This section looks among 13 crystals that contain tellurium for one whose transverse speed of sound lies within 0.040 km/s of 2.672 km/s. Each candidate was calculated in turn with PBE in SIESTA.

The table below lists the mean nearest-neighbour distance of each candidate, taken from earlier calculations.

| candidate | structure | mean nearest-neighbour distance (Å) |
|---|---|---|
| Zn2TeSe | P4/mmm | 2.7794 |
| InTlTe2 | I4/mcm | 3.0731 |
| MgZnCd2Te4 | Cm | 2.7543 |
| Li5GaTeN2 | P4/mmm | 2.1341 |
| HgZnTe2 | P-4m2 | 2.7581 |
| HgCdTe2 | R3m | 2.8738 |
| Zn2Hg2Te3S | Pmm2 | 2.5875 |
| ZnCd2Te3 | I-4m2 | 2.7936 |
| Cd4TeSe3 | P-43m | 2.7308 |
| ZnCd4TeSe4 | R3m | 2.6644 |
| K4SnTe4 | P-43m | 3.1111 |
| Cd2HgTe3 | I-4m2 | 2.8535 |
| Cd4Te3Se | P-43m | 2.7870 |

The choice was guided by earlier results for crystals that contain tellurium, in which a larger mean nearest-neighbour distance mostly came with a lower transverse speed of sound.

A first calculation for Cd4Te3Se gave 1.441 km/s. As the result was below the target, the next candidate needed a smaller mean nearest-neighbour distance. Li5GaTeN2, with 2.1341 Å, gave 2.676 km/s. This crystal is the one that was sought, and the search ended after two runs.